I look for the biaxial strain in the (11-20) plane at which the volume per atom of Nb5VN6 (P-6m2) comes to 10.26 Å³, within 0.03 Å³, using PBE in Quantum ESPRESSO 7.5. Runs were possible only at -2, -1, 0, +1 and +2 %, so the answer is limited to these settings.

Starting at +2 %, I get 10.68 Å³. The last result was too high. Since stretching a crystal usually gives it more volume, the target lies toward +1 %, and that run gave 10.54 Å³. Drawing a straight line through the last two results, I expect the target at about -1.0 %. At -1 %, the nearest setting, I get 10.25 Å³. With 10.25 Å³ at -1 %, the search ends after three runs.